Goal: find the biaxial strain in the (10-10) plane that brings the density of NaFeN (P6_3mc) to 3.974 g/cm³, give or take 0.005 g/cm³. Method: PBE, code: VASP. The setup allows runs at -1, -0.5, 0, +0.5 and +1 % and at nothing in between.

The first run, at -1 %, gives 4.040 g/cm³. The current result is too high. It helps to recall that stretching a crystal usually lowers its density. Following that, we moved to 0 %, with a result of 3.985 g/cm³. The value moved toward the target but did not reach it, so we push on to +0.5 %. The result is 3.959 g/cm³. The search ends without a match. The target of 3.974 g/cm³ lies between the results for 0 % and +0.5 %, which are neighbouring settings, but neither result is within the tolerance. The closer one is 0 %, with 3.985 g/cm³. A straight line between the two results reaches the target at about +0.21 %.

All runs from the steps above are gathered here in order of execution.

| strain (%) | density (g/cm³) |
|---|---|
| -1 | 4.040 |
| 0 | 3.985 |
| 0.5 | 3.959 |